Calculations with PBE in VASP are used to find the strain along [0001] under uniaxial stress for which Ga2O3 (R-3c) attains a volume per atom of 10.04 Å³, to within 0.01 Å³. The settings considered here are restricted to -1.2, 0, +1.2 and +2.4 %.

Starting at 0 %, the calculation gives 10.11 Å³. It is known that stretching a crystal usually gives it more volume. With the current value too high, the calculation was therefore repeated at -1.2 %, which yielded 10.04 Å³. The target is thus reached within the tolerance, and the search was completed after two runs.